## Finding the pressure at which La (P6_3/mmc) reaches a wanted lattice parameter c

Question: for which pressure is the lattice parameter c of La (P6_3/mmc) equal to 11.91 Å, within 0.01 Å? I settle it with calculations at the PBE level in Quantum ESPRESSO 7.5. I can only carry out calculations at 0, 0.5, 1 and 1.5 GPa and at no other setting.

My first calculation is at 0.5 GPa, and the result is 11.99 Å.

With the value too high, I use the fact that pressure usually shortens the lattice parameters and pick 1 GPa next. This gives 11.91 Å.

This satisfies the tolerance, so no further run is needed.